For a set of 11 crystals of space group P3m1, the task is to find one with a minimum direct gap of 1.283 eV, within 0.040 eV. Candidates are calculated one by one with PBEsol in the unnamed plane-wave code.

Below, the table lists the mean atomic mass of each candidate, which is already known.

```
candidate   mean atomic mass (u)
CaZn5O6                       39
Ga3InN4                       48
AlIn2P3                       58
GaB2SbAs2                     60
MgCd2Se3                      81
ScB2N3                        18
Mg3Cd3SeS5                    54
TiSiSn2O8                     37
MgZn2CdS4                     49
Al2InSbP2                     59
Mg3Zn5O8                      33
```

Earlier results for crystals of space group P3m1 show that those with a higher mean atomic mass mostly have a smaller minimum direct gap. This was used to guide the choice of the next candidate. For the first candidate, Al2InSbP2, the result is 0.509 eV. Too low, so a crystal with a lower mean atomic mass is tried: CaZn5O6, at 39 u, which gives 0.829 eV. The value lies below the target. The next candidate, Mg3Zn5O8, has a lower mean atomic mass of 33 u and gives 1.268 eV. This crystal meets the target within the tolerance, which ended the search after three runs.